## Finding a crystal with a chosen density of states near the Fermi level among crystals that contain niobium

We search 9 crystals that contain niobium for a density of states near the Fermi level of 0.373 states/eV per atom, within 0.020 states/eV per atom, calculating one candidate at a time with PBE in GPAW 26.7.0. Before these calculations, we relax the crystal structures with a different method, PBEsol. For each candidate, the mean atomic mass is already known. Here it is:

```
candidate         mean atomic mass (u)
Ta2Nb3C5 (P-6m2)                 70.07
ZrNbPb2O6 (I4mm)                 69.45
NbB (Cmcm)                       51.86
Ti2NbN3 (I4/mmm)                 38.44
NbW7 (P2/m)                     172.47
NbAg (WC type)                  100.39
TiNbH4 (R-3m)                    24.13
NbB2 (P6/mmm)                    38.18
HfTi2NbN4 (P2/m)                 52.89
```

For crystals that contain niobium, earlier results tell us something useful: when the mean atomic mass is higher, the density of states near the Fermi level is mostly higher too. So we let the mean atomic mass steer the search.

We begin with Ti2NbN3 and get 0.425 states/eV per atom.

That is too high, so we pick a crystal with a lower mean atomic mass: TiNbH4, at 24.13 u, which gives 0.381 states/eV per atom.

The calculation for TiNbH4 gives 0.381 states/eV per atom, and that meets the target.